### Tuning the maximum zone-centre phonon frequency without LO shift of KSbS2 (C2/c) through the biaxial strain in the (001) plane

At what biaxial strain in the (001) plane does the maximum zone-centre phonon frequency without LO shift of KSbS2 (C2/c) come to 323.1 cm⁻¹, within a tolerance of 0.4 cm⁻¹? This is settled by calculations at the PBEsol level in VASP. Calculations are, however, available only at -2, -1, 0, +1 and +2 %, so the answer must be drawn from these settings alone.

Starting at 0 %, one obtains 324.3 cm⁻¹. This is too high, and a single run does not show in which direction to proceed, so a second run is made at +1 %. It gives 325.9 cm⁻¹.

A straight line through the last two runs reaches the target at about -0.8 %. The nearest available setting is -1 %, which gives 322.1 cm⁻¹. Although the target of 323.1 cm⁻¹ is bracketed by the results for -1 % and 0 %, two neighbouring settings, it is not matched within the tolerance by either. The best available is -1 %, at 322.1 cm⁻¹. A linear estimate places the target at about -0.5 %.

A complete record of the runs, in the order made, is given in the table below.

```
strain (%),"max. phonon at Γ, no LO shift (cm⁻¹)"
0,324.3
1,325.9
-1,322.1
```